**Which of the crystals with the fluorite structure that contain oxygen reaches the wanted maximum zone-centre phonon frequency without LO shift**

Target: a maximum zone-centre phonon frequency without LO shift of 434 cm⁻¹ ± 6 cm⁻¹, among 11 crystals with the fluorite structure that contain oxygen. Each maximum zone-centre phonon frequency without LO shift is calculated individually with PBEsol in VASP. For each candidate, the mean nearest-neighbour distance is already known from previous calculations:

<table>
<tr><th>candidate</th><th>mean nearest-neighbour distance (Å)</th></tr>
<tr><td>AmO2</td><td>2.3032</td></tr>
<tr><td>GeO2</td><td>2.0679</td></tr>
<tr><td>ThO2</td><td>2.4082</td></tr>
<tr><td>ZrO2</td><td>2.1942</td></tr>
<tr><td>VO2</td><td>2.0338</td></tr>
<tr><td>SnO2</td><td>2.2039</td></tr>
<tr><td>PrO2</td><td>2.3195</td></tr>
<tr><td>HfO2</td><td>2.1738</td></tr>
<tr><td>TiO2</td><td>2.0709</td></tr>
<tr><td>CeO2</td><td>2.3373</td></tr>
<tr><td>SiO2</td><td>1.9690</td></tr>
</table>

Previous results for crystals with the fluorite structure that contain oxygen show mean nearest-neighbour distance and maximum zone-centre phonon frequency without LO shift moving in opposite directions in most cases, with a larger mean nearest-neighbour distance usually paired with a lower maximum zone-centre phonon frequency without LO shift. This guides the selection.

First, SiO2 is calculated, giving a maximum zone-centre phonon frequency without LO shift of 608 cm⁻¹.

The result is above the target. We move to a larger mean nearest-neighbour distance and try CeO2 (2.3373 Å), which gives 435 cm⁻¹.

This is the crystal the search was looking for.